Target mean nearest-neighbour distance of WMoN2 (P3m1): search over biaxial strain in the (0001) plane

The mean nearest-neighbour distance of WMoN2 (P3m1) is to reach 2.1585 Å, within 0.0006 Å, by choice of the biaxial strain in the (0001) plane. Runs use PBE in VASP 6.6.1. Runs are possible only at the following settings: -0.75, 0, +0.75 and +1.5 %.

The search starts at 0 %, with a result of 2.1632 Å. The current value is too high. It is known that stretching a crystal usually moves its atoms apart. The next setting is therefore -0.75 %, giving 2.1582 Å. This meets the target within the tolerance. The search ends after two runs.